### Screening crystals that contain tin for a target minimum direct gap

This entry searches 8 crystals that contain tin for one with a minimum direct gap of 1.596 eV, within 0.030 eV. Each candidate is calculated in turn with PBE+D3(BJ) in GPAW. The crystal structures were relaxed with r2SCAN+D3(BJ) before these calculations.

The table below gives the known mean atomic mass for each candidate.

```
candidate,mean atomic mass (u)
SnO2 (P6_3mc),50.24
SnS2 (P6_3mc),60.94
SnSe2 (P6_3mc),92.22
SnCl4 (P2/c),52.10
SnS2 (CdI2 type),60.94
Sn2SeS3 (C2/m),68.76
SnS2 (Fd-3m),60.94
SnS2 (I-42d),60.94
```

The choice here is guided by earlier results for crystals that contain tin, where a higher mean atomic mass has mostly come with a smaller minimum direct gap. The search starts with SnSe2, which gives 0.790 eV. Too low. Moving to a lower mean atomic mass, the next choice is Sn2SeS3 (68.76 u), which yields 1.179 eV. The value falls short, so the search turns to SnS2 (P6_3mc), whose mean atomic mass is lower at 60.94 u. Its result is 1.614 eV. That is close enough to 1.596 eV, which makes this the crystal the search was after.